**Band gap among crystals of space group C2/m**

The task is to find, among 9 crystals of space group C2/m, one with a band gap of 0.35 eV, within 0.05 eV. Candidates are calculated one by one with PBEsol in VASP. Structures: relaxed first with r2SCAN, a separate method.

The mean atomic mass is known for all of them. It is listed below.

```
candidate   mean atomic mass (u)
Y2AlN3                     41.14
Mg4Zn3O7                   28.95
Hf2CN                      95.75
TiMo7                      89.94
Mg4Cd3O7                   39.03
Ga3Pd7                     95.41
Na2LiRh3O6                 38.14
ZrHfCN                     73.93
Nb4V2C3                    56.62
```

The choice rests on earlier results for crystals of space group C2/m. In these, the band gap mostly falls as the mean atomic mass rises. The first candidate is Na2LiRh3O6. Its band gap comes out at 1.22 eV. The last result is too high. So a crystal with a higher mean atomic mass is next: ZrHfCN, with 73.93 u. It gives 0.00 eV. The last two results define a straight line. It meets the target near a mean atomic mass of 63.66 u. Closest left: Nb4V2C3, at 56.62 u, giving 0.00 eV. The value falls short. The choice moves to a lower mean atomic mass: Y2AlN3, at 41.14 u. It gives 0.53 eV. Summary of the search. Expected range of the mean atomic mass: 41.14 u to 56.62 u. Untried candidates in that range: none. Closest result: Y2AlN3, with 0.53 eV. The search ends without finding the wanted crystal.